**Tuning the volume per atom of MgO (rock salt) by share of Mg replaced by Cd**

At what share of Mg replaced by Cd does MgO (rock salt) have a volume per atom of 12.924 Å³, within 0.200 Å³? Calculations with PET-OMat-S in UPET answer this. Of all possible settings, only 0, 25, 50, 75 and 100 % are covered by calculations.

The search begins at 50 %, with a result of 12.040 Å³.

Too low, and with only one point the trend is unknown. A run at 0 % gives 9.641 Å³.

On a straight line through the previous two results the target falls at about 68 %. Running at 75 %, the nearest setting, gives 12.918 Å³.

The search is complete after three runs, since the result lies within the tolerance.